For BaSrRu2O6 (Amm2) we ask which strain along [001] under uniaxial stress gives a volume per atom of 12.476 Å³ within 0.005 Å³. The answer comes from a series of PBEsol calculations carried out in VASP 6.6.1. The available settings are -0.5, 0, +0.5 and +1 %, and no others can be used for a run.

The starting run at 0 % comes out at 12.505 Å³. At this point the value is too high. Recall that stretching a crystal usually gives it more volume. Following this, we move to -0.5 %, which gives 12.475 Å³. Since this lies within the tolerance, we stop here. An interpolation between the runs puts exactly 12.476 Å³ at roughly -0.483 %.